The question was which of 13 crystals of space group Cmmm had a mean nearest-neighbour distance of 2.410 Å, within 0.030 Å. I calculated the mean nearest-neighbour distance for one candidate at a time with MACE-MPA-0 in MACE.

The table below gives the known mean atomic mass of each candidate.

| candidate | mean atomic mass (u) |
|---|---|
| TaCrO4 | 49.49 |
| Ba2CaNb3O9 | 49.16 |
| Nb2Te5 | 117.69 |
| Al6NiPt2Ru3 | 76.16 |
| Al8Cu6IrRu | 55.65 |
| HfNb3Se8 | 90.75 |
| TaNb3S8 | 59.68 |
| RuW | 142.45 |
| La3ScAl2O9 | 43.98 |
| TiTa3 | 147.68 |
| Si3GeO8 | 23.74 |
| AuPt | 196.03 |
| TaW5 | 183.36 |

In earlier results for crystals of space group Cmmm, the mean nearest-neighbour distance was mostly larger when the mean atomic mass was higher, which I used to pick the next candidate.

My first pick was Si3GeO8, with a result of 1.791 Å. Since the value was too low, I went for RuW, with a higher mean atomic mass of 142.45 u. It came out at 2.633 Å. A straight line through the last two results put the target at a mean atomic mass of about 111.01 u. Of the crystals left, Nb2Te5 came nearest (117.69 u), and it gave 2.714 Å. The step to Nb2Te5 led away from the target, against expectation, so the mean atomic mass did not tell the whole story. The search continued. Since the value was too high, I went for TaNb3S8, with a lower mean atomic mass of 59.68 u. It came out at 2.431 Å. That matched the target of 2.410 Å within the tolerance, which made this crystal the answer.